Selecting a crystal from crystals of space group P-3m1 that contain iridium by its mean nearest-neighbour distance

Which of 9 crystals of space group P-3m1 that contain iridium has a mean nearest-neighbour distance of 2.54 Å, within 0.01 Å? The mean nearest-neighbour distance is calculated for one candidate at a time with PBE in GPAW 26.7.0. The following table gives the mean atomic mass of every candidate, which is known in advance.

```
candidate    mean atomic mass (u)
Ni2IrSi6                       53
NiIr2Si6                       68
CoIr2Si6                       68
ZnIr2Si2                      101
PdIr                          149
Al6Co3AgIr2                    69
FeNi2Ir                        91
IrRu4                         119
Rb4AuIrC4                      78
```

Among crystals of space group P-3m1 that contain iridium, a higher mean atomic mass has mostly gone with a larger mean nearest-neighbour distance in earlier results. This trend guides the choice of candidates.

For the first candidate, Ni2IrSi6, the calculation gives 2.37 Å. The result is below the target. The search therefore moves to a crystal with a higher mean atomic mass, FeNi2Ir (91 u), which gives 2.54 Å. With this result inside the tolerance, the crystal is identified, and the workflow stops after two runs.